Mg2Sn (antifluorite): which pressure gave the density we were after

We wanted to find the pressure at which Mg2Sn (antifluorite) had a density of 3.56 g/cm³, give or take 0.01 g/cm³. For that we ran LAK in VASP 6.6.1. Only the settings 0, 0.5, 1 and 1.5 GPa are admissible for the calculations.

We opened with a run at 0 GPa. It returned 3.48 g/cm³.

At this point the value was too low. We knew that pressure raises the density, so we moved to 1 GPa, which gave 3.56 g/cm³.

That fell inside the tolerance, and we were done after two runs.